## Tuning the volume per atom of Cs2AgSbI6 (P4/mmm) by pressure

The task is to locate the pressure for which the volume per atom of Cs2AgSbI6 (P4/mmm) equals 41.1 Å³, with a tolerance of 0.5 Å³. All runs use PBE in Quantum ESPRESSO. Because the runs were restricted to 0, 2, 4 and 6 GPa, intermediate settings are not considered here.

For the first run, at 0 GPa, the value obtained is 45.6 Å³. Given that pressure lowers the volume per atom, and that the present value is too high, the setting 4 GPa follows. Its result is 38.5 Å³. Drawing a straight line through the two most recent results puts the target near 2.5 GPa. The closest setting that can be used, 2 GPa, yields 41.1 Å³. With this value inside the tolerance, no further runs are needed.